Question: which of 14 crystals of the Cu3Au type has a maximum zone-centre phonon frequency without LO shift of 128.93 cm⁻¹, within 8.00 cm⁻¹? We calculate the maximum zone-centre phonon frequency without LO shift with MACE-MPA-0 in MACE 0.3.16, one candidate at a time. For every candidate, the volume per atom is available from earlier calculations. They are listed below.

```json
[
  {"candidate": "AuRh3", "volume per atom (Å³)": 15.0},
  {"candidate": "Pt3Sn", "volume per atom (Å³)": 16.7},
  {"candidate": "TaPt3", "volume per atom (Å³)": 15.9},
  {"candidate": "CaIn3", "volume per atom (Å³)": 26.5},
  {"candidate": "Ti3Al", "volume per atom (Å³)": 16.6},
  {"candidate": "LiPt3", "volume per atom (Å³)": 14.4},
  {"candidate": "FeCu3", "volume per atom (Å³)": 12.2},
  {"candidate": "Li3Ti", "volume per atom (Å³)": 18.0},
  {"candidate": "LaSn3", "volume per atom (Å³)": 27.7},
  {"candidate": "InAg3", "volume per atom (Å³)": 19.0},
  {"candidate": "Fe3As", "volume per atom (Å³)": 12.1},
  {"candidate": "NbAg3", "volume per atom (Å³)": 18.5},
  {"candidate": "Al3Ag", "volume per atom (Å³)": 16.7},
  {"candidate": "AgBi3", "volume per atom (Å³)": 28.9}
]
```

In earlier results for crystals of the Cu3Au type, volume per atom and maximum zone-centre phonon frequency without LO shift mostly move in opposite directions: a larger volume per atom, a lower maximum zone-centre phonon frequency without LO shift. That tells us where to look.

The first run, for Li3Ti, gives 338.18 cm⁻¹. Too high. So next a crystal with a larger volume per atom: AgBi3, whose volume per atom is 28.9 Å³. It gives 45.91 cm⁻¹. The last two results, on a straight line, point to a volume per atom of about 25.8 Å³. CaIn3 is closest with 26.5 Å³ and gives 158.63 cm⁻¹. On a straight line through the last two points, the target needs a volume per atom of roughly 27.1 Å³. Nearest among those left: LaSn3, at 27.7 Å³. It gives 126.55 cm⁻¹. So this is the crystal we were looking for.